**Choosing the biaxial strain in the (10-10) plane to tune the band gap of MgScGaO4 (R3m)**

At which biaxial strain in the (10-10) plane does the band gap of MgScGaO4 (R3m) reach 3.10 eV, within 0.02 eV? Calculations with PBE in VASP 6.6.1 answer this. The calculations are limited to 0, +1.5, +3 and +4.5 %.

The run at +4.5 % comes first and gives 2.62 eV. With the first run at an extreme setting and its value too low, the search can only continue to one side. +3 % gives 2.82 eV. From a straight line through the last two runs, the estimate is +0.9 %. The run at +1.5 %, nearest to it, gives 2.98 eV. A straight line through the last two runs reaches the target near +0.4 %. The nearest available setting, 0 %, gives 3.10 eV. That matches 3.10 eV within tolerance, so the search stops here, after four runs.

In order of execution, the runs were as follows.

```
strain (%),band gap (eV)
4.5,2.62
3,2.82
1.5,2.98
0,3.10
```